### Screening crystals that contain molybdenum by Young's modulus

Here the search runs over 10 crystals that contain molybdenum. The aim is a Young's modulus of 229.8 GPa, within 6.0 GPa, and each candidate is calculated separately with SevenNet-0 in SevenNet. Earlier calculations give the formation energy of every candidate. These values are collected in the following table.

\begin{tabular}{lrr}
\hline
candidate & structure & formation energy (eV/atom) \\
\hline
Rb2MoAsP & Immm & -0.0480 \\
HfTi2MoN4 & P4mm & -1.3666 \\
ZrHfTiMoSi8 & P2 & -0.5629 \\
Zr3MoN4 & P-6m2 & -1.2715 \\
NbGa10Mo & R-3 & -0.1606 \\
NbMo2 & Fmmm & -0.1432 \\
TiMoCN & R3m & -0.8190 \\
CoNiMo2 & Pmmm & -0.0197 \\
TiRu2MoSi2 & Pmc2\_1 & -0.6901 \\
TiMo & CsCl type & -0.3661 \\
\hline
\end{tabular}

In earlier results for crystals that contain molybdenum, the crystals whose formation energy is higher mostly have a Young's modulus that is lower. This trend guides the choice. We begin with ZrHfTiMoSi8 and obtain 128.7 GPa. The value falls short, so we pick HfTi2MoN4, whose formation energy is lower at -1.3666 eV/atom. It yields 228.3 GPa. The result meets the target of 229.8 GPa within the tolerance, and this crystal is the one sought.